# Finding a crystal with the required mean nearest-neighbour distance among crystals of space group Pnnm

Find which of 12 crystals of space group Pnnm has a mean nearest-neighbour distance within 0.0300 Å of 2.5742 Å. Each candidate is calculated in turn, using SevenNet-l3i5 in SevenNet 0.13.0.

Known values of mean atomic mass for the candidates:

| candidate | mean atomic mass (u) |
|---|---|
| RuSb2 | 115 |
| LiPtGe2 | 87 |
| PtGe2 | 113 |
| OsSe2 | 116 |
| Fe2C | 41 |
| PtO2 | 76 |
| RhS2 | 56 |
| FeSe2 | 71 |
| NiSb2 | 101 |
| InHO2 | 37 |
| ZrMoN2 | 54 |
| FeB4 | 20 |

In earlier results for crystals of space group Pnnm, the mean atomic mass and mean nearest-neighbour distance mostly rise together, a higher mean atomic mass going with a larger mean nearest-neighbour distance. This shapes the choice.

The calculation for ZrMoN2, taken first, gives 2.2348 Å. The value is too low. Moving to a higher mean atomic mass, LiPtGe2 (87 u) gives 2.5510 Å. We have found the crystal matching 2.5742 Å, after two runs.